For AlGaCu2O4 (P-3m1), the biaxial strain in the (0001) plane is varied until the calculated minimum direct gap equals 2.015 eV within 0.006 eV. All runs use optB88-vdW in VASP 6.6.1. Calculations are available only at the settings -0.8, 0, +0.8 and +1.6 %.

The initial run is made at +0.8 % and gives 2.058 eV. This is too high. A single run does not show which way the setting should move, so a second run is made at 0 %. It gives 2.097 eV. The last two results, joined by a straight line, point to about +1.68 %. Since the nearest available setting is +1.6 %, the next run is made there. It gives 2.014 eV. This is close enough to the target of 2.015 eV, and the search stops.